We seek, among 9 crystals that contain indium, a crystal with a mean nearest-neighbour distance of 3.02 Å to within 0.02 Å. Each candidate is calculated in turn with r2SCANh, using the unnamed plane-wave code. The table below lists the mean atomic mass, already known, for each of the candidates.

```
candidate           mean atomic mass (u)
AlInTe2 (I4/mcm)                   99.25
InTe (I4/mcm)                     121.21
AlGaIn2Te4 (I-42m)                104.59
ScGa2InS6 (Imm2)                   49.16
InBi2BrO4 (P4/mmm)                 84.58
ScGa2InO6 (Imm2)                   39.52
ScGa2InSe6 (Imm2)                  77.30
InSb2BrO4 (P4/mmm)                 62.78
GaInTe2 (I4/mcm)                  109.94
```

For crystals that contain indium, earlier results suggest a simple guide: a higher mean atomic mass usually comes with a larger mean nearest-neighbour distance. The choice of candidates follows this rule. A first calculation, for ScGa2InO6, gives 1.97 Å. This is too low, so a crystal with a higher mean atomic mass comes next: InTe, whose mean atomic mass is 121.21 u. It gives 3.02 Å. This meets the target 3.02 Å within the tolerance, and the search among the crystals concludes after two runs.